Determination of the share of Zn replaced by Hg at which ZnTe (zinc blende) attains a target entropy at 298 K

The aim was to find the share of Zn replaced by Hg for which the entropy at 298 K of ZnTe (zinc blende) equals 52.78 J/(K·mol of atoms) to within 0.60 J/(K·mol of atoms). To this end, PBEsol calculations were run with VASP. No runs can be carried out except at 0, 25, 50, 75 and 100 %.

A first calculation was made at 75 %, yielding 50.07 J/(K·mol of atoms). With the value below the target and only one run available, a second point was required. At 50 %, 46.97 J/(K·mol of atoms) was obtained. A linear estimate from the two most recent runs gives about 97 %. Since 100 % is the nearest available setting, it was used. The result was 53.12 J/(K·mol of atoms). This lies within the tolerance, and the search is ended.